This search varies the share of Rh replaced by Cu for Rh (fcc). The target is a shear modulus of 101.2 GPa, give or take 6.0 GPa. The calculations use PET-OMAD-S in UPET. The runs are limited to 0, 25, 50, 75 and 100 %.

At 0 %, the first run yields 177.8 GPa. The first run sat at the edge of the available settings. Its value came out too high. All remaining candidates lie on one side, and 25 % is next. It yields 102.8 GPa. The tolerance is met, so the search ends. It took two runs in total.